Among 10 crystals of space group P2, one with a band gap of 1.21 eV, within 0.20 eV, is sought. Calculations use r2SCAN in VASP, one candidate per run.

Formation energy for each candidate, from earlier calculations:

```
candidate	formation energy (eV/atom)
SiGeSn2O8	-2.09
Li5In3O4	-1.45
Hf3SnS8	-1.37
YTaNbAlO8	-3.30
TaNbIn2O8	-2.61
WSiGeO6	-2.06
LaYTaNbO8	-3.53
ZrHf2GeO8	-3.29
LaYNb2O8	-3.49
ZrWSi4	-0.36
```

Guide for crystals of space group P2: a higher formation energy mostly means a smaller band gap, according to earlier results.

First run: TaNbIn2O8, giving 3.90 eV.

Since the value exceeds the target, Hf3SnS8 is chosen next for its higher formation energy of −1.37 eV/atom. Result: 0.53 eV.

A straight line through the last two results places the target at a formation energy of about −1.62 eV/atom. Of the remaining candidates, Li5In3O4 is nearest, at −1.45 eV/atom, and gives 0.00 eV.

The rule of thumb fails for Li5In3O4, whose result moved away from the target. The formation energy is not the sole influence. Further candidates follow. To raise the value, a crystal with a lower formation energy is taken: SiGeSn2O8, at −2.09 eV/atom. Its result is 2.91 eV.

From a straight line through the two latest results, the target corresponds to a formation energy of about −1.72 eV/atom. The next candidate is WSiGeO6, at −2.06 eV/atom, with a result of 1.14 eV.

This crystal satisfies the requirement, so no further candidates are checked. Total: five runs.